The question is which of 15 crystals that contain zinc has a band gap of 3.881 eV to within 0.200 eV. The band gap is obtained candidate by candidate from RPBE calculations in Quantum ESPRESSO 7.5. From earlier calculations, the mean nearest-neighbour distance of each candidate is already known, and the values are listed below.

| candidate | mean nearest-neighbour distance (Å) |
|---|---|
| MgZnAl4O8 (F-43m) | 1.95 |
| Zn2CuAu (Heusler) | 2.70 |
| ZnO (zinc blende) | 2.03 |
| ZnCu (CsCl type) | 2.59 |
| ZnBe5 (P6/mmm) | 2.22 |
| ZnCd2SeS2 (P3m1) | 2.51 |
| ZnAu (CsCl type) | 2.78 |
| MgZnO2 (P-4m2) | 2.01 |
| ZnO (P4_2/mnm) | 2.00 |
| ZnO (rock salt) | 2.19 |
| ZnAl2O4 (spinel) | 1.95 |
| ZnPt3 (Cu3Au type) | 2.79 |
| ZnSe (wurtzite) | 2.51 |
| ZnO (wurtzite) | 2.03 |
| ZnS (P6_3mc) | 2.38 |

Among crystals that contain zinc, a larger mean nearest-neighbour distance has mostly gone together with a smaller band gap in earlier results. This trend, which we apply only within crystals that contain zinc, guides our choice.

For the first candidate, ZnO (rock salt), the calculation gives 0.841 eV. As this falls short, the next choice is ZnAl2O4, whose mean nearest-neighbour distance of 1.95 Å is smaller, and its result is 3.854 eV. The search is thus finished after two runs, since this crystal is the one we set out to find.